### Finding the biaxial strain in the (001) plane at which TaWMo2 (P2/m) reaches a set in-plane stress

The task is to find the biaxial strain in the (001) plane at which TaWMo2 (P2/m) has an in-plane stress of -7.0 GPa, to within 0.9 GPa. I use revPBE in SIESTA 5.4.2 for the runs. In this workflow I am limited to the settings -2, -1, +1 and +2 %.

The run at +1 % comes first and gives 4.0 GPa. The value so far is too high. Since more stretching needs more tensile stress, I moved to -2 %, which gave -8.8 GPa. Since the target falls between the values at -2 % and +1 %, I try -1 % next and get -4.4 GPa. This search found no setting within the tolerance. The target, -7.0 GPa, lies between the results of the neighbours -2 % and -1 %. I keep -2 % as the closest, with -8.8 GPa, and a linear estimate between the two gives about -1.6 %.